# Finding the biaxial strain in the (001) plane at which Ba2YNbO6 (Fm-3m) reached a chosen volume per atom

For Ba2YNbO6 (Fm-3m), we looked for the biaxial strain in the (001) plane at which the volume per atom was 15.13 Å³, give or take 0.03 Å³. We ran PET-MAD-S 1.6 in UPET at one setting after another. We could only run calculations at -0.75, 0, +0.75 and +1.5 %, so we limited the search to these settings.

Our first run was at +0.75 %. It gave 15.29 Å³. At this point the value was too high. We knew that stretching a crystal usually gives it more volume, so we chose 0 % as the next setting, on the side that this pointed to. It gave 15.12 Å³. That result fell within the tolerance of the target, and we ended the search after two runs.